Using MACE with MACE-MPA-0, we search for the share of Zn replaced by Cd at which the maximum zone-centre vibration frequency of Zn4SeS3 (Amm2) equals 291 cm⁻¹ to within 2 cm⁻¹. The settings open to us are limited to 0, 25, 50, 75 and 100 %, so only these can be considered.

Our starting point is 50 %. There the result is 285 cm⁻¹. This is too low, and a single run does not tell us which way to go, so we make a second run at 100 %. It gives 267 cm⁻¹. Fitting a straight line to the last two points, we expect the target at roughly 33 %. The closest available choice, 25 %, yields 292 cm⁻¹. This is within the tolerance, so the search ends here.